### Search across crystals of space group Imm2 for a given transverse speed of sound

Among 16 crystals of space group Imm2, we look for one whose transverse speed of sound lies within 0.060 km/s of 2.415 km/s. The calculations use LAMMPS 22 Jul 2025 at the EAM level, one candidate at a time.

Below, the candidates are listed together with their mean atomic mass, which is known beforehand.

<table>
<tr><th>candidate</th><th>mean atomic mass (u)</th></tr>
<tr><td>CoNiCu</td><td>60.39</td></tr>
<tr><td>FeNiPd</td><td>73.65</td></tr>
<tr><td>Ni2PdPt2</td><td>122.79</td></tr>
<tr><td>Fe2CoNi2</td><td>57.60</td></tr>
<tr><td>FeCoNi</td><td>57.82</td></tr>
<tr><td>TiAu3Pt5</td><td>179.35</td></tr>
<tr><td>TiTaMo2</td><td>105.18</td></tr>
<tr><td>CoNi2Cu4</td><td>61.50</td></tr>
<tr><td>Ni3Pd</td><td>70.62</td></tr>
<tr><td>FeCoPt</td><td>103.29</td></tr>
<tr><td>CoCu3Pt3</td><td>119.26</td></tr>
<tr><td>CoPdPt</td><td>120.14</td></tr>
<tr><td>Co3Pd</td><td>70.80</td></tr>
<tr><td>AlWMo2</td><td>100.68</td></tr>
<tr><td>Co2NiCu</td><td>60.03</td></tr>
<tr><td>TiAu7Pt</td><td>180.19</td></tr>
</table>

The search draws on a trend seen in earlier results for crystals of space group Imm2, where a higher mean atomic mass mostly comes with a lower transverse speed of sound.

The search starts with CoNi2Cu4. Its transverse speed of sound comes out at 2.724 km/s. The result lies above the target. We therefore move to a higher mean atomic mass and try FeNiPd (73.65 u), which gives 2.153 km/s. The last two results, joined by a straight line, indicate a mean atomic mass of around 68.08 u. The closest candidate still available is Ni3Pd (70.62 u). Its result is 2.400 km/s. With this result inside the tolerance, the crystal sought has been found.